Using UPET 0.3.1 with PET-OMat-S, the mean nearest-neighbour distance was computed candidate by candidate to find which of 12 crystals of space group C222 comes to 2.037 Å within 0.030 Å. The mean atomic mass is already known for every candidate and is listed below.

| candidate | mean atomic mass (u) |
|---|---|
| GaAlAs2 | 62 |
| V2Zn5Al | 57 |
| WGe2O6 | 47 |
| ZrTi3Si8 | 38 |
| Ba2YTaF12 | 48 |
| NiAuSn8 | 121 |
| Ti2NiSi3 | 40 |
| AuPdSn8 | 125 |
| ScNb2VO8 | 34 |
| Hf3NbSi8 | 71 |
| HfTa2Si6 | 79 |
| TaNb3Si8 | 57 |

Earlier results for crystals of space group C222 show that those with a higher mean atomic mass mostly have a larger mean nearest-neighbour distance. This trend guided the choice of candidates.

For Hf3NbSi8, the first candidate, the result is 2.604 Å. As the value is above the target, ScNb2VO8 is chosen next for its lower mean atomic mass of 34 u, and it gives 2.019 Å. Because this result lies within the tolerance, this crystal is the one sought, identified after two runs.